This section locates the biaxial strain in the (10-10) plane at which the calculated band gap of ZnAlAsS (R3m) equals 1.07 eV, within 0.02 eV. All runs use PBEsol in SIESTA. Only the settings 0, +1, +2 and +3 % are admissible for the calculations.

A first calculation at +3 % returns 0.92 eV. The opening run at the edge of the range produced a value that is too low. With one side excluded, the search continues at +1 %, which yields 1.21 eV.

From a straight line through the last two runs, the target lies near +2.0 %. Running at the nearest setting, +2 %, yields 1.07 eV. This lies within the tolerance, and the search ends after three runs.